This search looks among 11 germanium vacancies for one with a defect formation energy of 3.681 eV, within 0.300 eV. Candidates are calculated one by one with PET-OMat-S in UPET 0.3.1.

The table below shows the outward shift of the neighbours for each candidate. The values come from earlier calculations.

| candidate | crystal structure | defect | mean outward shift of neighbours (Å) |
|---|---|---|---|
| Si2Ge | Imm2 | Ge vacancy, cell of 29 atoms | −0.341 |
| MgGeCS | Pmm2 | Ge vacancy, cell of 31 atoms | 0.426 |
| GeSiC2 | R3m | Ge vacancy, cell of 27 atoms | 0.169 |
| WSiGe | Fmm2 | Ge vacancy (next to 2 Ge, 3 Si and 5 W), cell of 26 atoms | −0.015 |
| Si3Ge7C4 | R3m | Ge vacancy (site 5 of 7), cell of 41 atoms | −0.366 |
| Ge2Sn | P3m1 | Ge vacancy (next to 4 Ge), cell of 23 atoms | −0.592 |
| Zr3Ti3SiGe2 | P-62m | Ge vacancy, cell of 26 atoms | −0.010 |
| Si3Ge3C2 | R3m | Ge vacancy (next to 1 C), cell of 31 atoms | 0.119 |
| Si3Ge3N8 | Pm | Ge vacancy (site 2 of 3), cell of 27 atoms | 0.080 |
| Si3Ge3SnC | Pmm2 | Ge vacancy (next to 2 Si and 2 Sn), cell of 31 atoms | −0.404 |
| GeO2 | P4_2/mnm | Ge vacancy, cell of 47 atoms | 0.076 |

Among germanium vacancies, a larger outward shift of the neighbours mostly goes with a higher defect formation energy. This follows from earlier results and guides the search.

1. The Ge vacancy in MgGeCS is the first candidate. It gives 4.828 eV.
2. Too high. A crystal with a smaller outward shift of the neighbours is next. The Ge vacancy in GeSiC2 has 0.169 Å and gives 4.681 eV.
3. The result is above the target. The next choice is the Ge vacancy in Si3Ge3N8, with a smaller outward shift of the neighbours of 0.080 Å. It gives 8.769 eV.
4. The result for the Ge vacancy in Si3Ge3N8 moved away from the target, against the rule of thumb. So the outward shift of the neighbours is not all that counts. The search goes on. Since the value is too high, we move to a smaller outward shift of the neighbours. The candidate is the Ge vacancy in Si2Ge (−0.341 Å), which gives 3.575 eV.

This crystal meets the target. The search took four runs.